### Locating the share of Si replaced by Ga at which Si2GeC (P-4m2) attains a prescribed lattice parameter c

The question here is at which share of Si replaced by Ga the lattice parameter c of Si2GeC (P-4m2) reaches 5.390 Å, within 0.010 Å, and calculations with PBE in GPAW 26.7.0 are used to answer it. Only the settings 0, 6.25, 12.5 and 25 % are open to calculation, which means that the value in question has to be located within this fixed set.

At 0 %, the starting point, the result is 5.153 Å.

The search began at an end of the available settings, where the result proved too low. With every remaining option on the opposite side, the natural next step was 6.25 %, and it produced 5.270 Å.

On a linear estimate based on the last two runs the target lies at roughly 12.7 %. Of the settings available, 12.5 % comes closest, and there the result is 5.296 Å.

This is closer, though not yet close enough, so we continue in the same direction to 25 %, where the result is 5.387 Å.

The result falls within the tolerance of the target, and the search is complete after four runs.